Which of 11 crystals that contain molybdenum has a static permittivity of 17, within 1? To find out, we calculate the static permittivity with PBEsol in VASP, one candidate at a time.

For each candidate, the band gap is known from previous calculations. These values are collected here.

| candidate | structure | band gap (eV) |
|---|---|---|
| WMoPb2O8 | I-4 | 2.72 |
| SrMo2PbO8 | I-4 | 2.90 |
| Al2MoO6 | P-31m | 1.68 |
| CaMo2PbO8 | I-4 | 2.63 |
| BaSrMo2O8 | I-4 | 3.83 |
| Ba2CaMoO6 | I4/m | 2.24 |
| KAlMo2O8 | P-3m1 | 3.94 |
| Na2MoSnO6 | R-3 | 2.33 |
| CaMoO4 | I4_1/a | 3.35 |
| K2MoO4 | spinel | 4.57 |
| NaLiHfMoO6 | R3 | 2.24 |

Earlier results for crystals that contain molybdenum show that those with a larger band gap mostly have a lower static permittivity. We used this to guide our choice of candidates.

1. Our first choice is Na2MoSnO6, with a calculated static permittivity of 43.
2. This is too high, so we next take a crystal with a larger band gap: KAlMo2O8, whose band gap is 3.94 eV. It gives 7.
3. From a linear estimate based on the last two results, a band gap of about 3.49 eV should reach the target. The best match left is CaMoO4, at 3.35 eV, which gives 12.
4. Drawing a straight line through the last two results, we expect the target near a band gap of 2.76 eV. The closest remaining candidate is WMoPb2O8 (2.72 eV), which yields 24.
5. If the result changes linearly with the band gap through the last two points, the target lies at about 3.09 eV. We therefore take SrMo2PbO8, whose band gap of 2.90 eV is the closest left, and get 18.

This crystal fulfils the target of 17. It is the one we were looking for, found after five runs.